## HfZnO3 (R3c): volume per atom controlled by biaxial strain in the (11-20) plane

A series of SevenNet-l3i5 calculations with SevenNet 0.13.0 was used to identify the biaxial strain in the (11-20) plane at which the volume per atom of HfZnO3 (R3c) comes to 11.59 Å³, within 0.03 Å³. Calculations are available only at the following settings: -2, -1, 0, +1 and +2 %.

The search started at 0 % with a result of 11.89 Å³. It is known that stretching a crystal usually gives it more volume. As the value so far was too high, the search moved to -2 %, where the result was 11.60 Å³. The tolerance is thus satisfied, and the search terminates after two runs.